I looked for the biaxial strain in the (11-20) plane at which GaN (wurtzite) has a mean nearest-neighbour distance of 1.971 Å, allowing 0.001 Å either way, using r2SCAN in VASP. Only the settings 0, +1.2, +2.4 and +3.6 % can be run, and no values in between.

At 0 %, the first calculation gave 1.949 Å. With the result too low, I relied on the fact that stretching a crystal usually moves its atoms apart. That points towards +2.4 %, which gave 1.964 Å. Drawing a straight line through the last two results, one arrives at about +3.5 %. The closest setting available is +3.6 %, and it gave 1.971 Å. With this result the target is met within the tolerance, after three runs.